The biaxial strain in the (001) plane at which TaWC2 (Pmm2) attains a volume per atom of 10.724 Å³, within 0.030 Å³, is sought through calculations with PET-OMAD-S in UPET. The runs are restricted to -1, 0, +1 and +2 %.

Initially, at 0 %, the value is 10.780 Å³. It is known that stretching a crystal usually gives it more volume. As the value obtained so far is too high, −1 % is chosen next and yields 10.640 Å³. The target of 10.724 Å³ lies between the results for the adjacent settings −1 % and 0 %, neither of which is within the tolerance. The search therefore ends without a match. The nearest result, 10.780 Å³, belongs to 0 %, and linear interpolation places the target at about −0.4 %.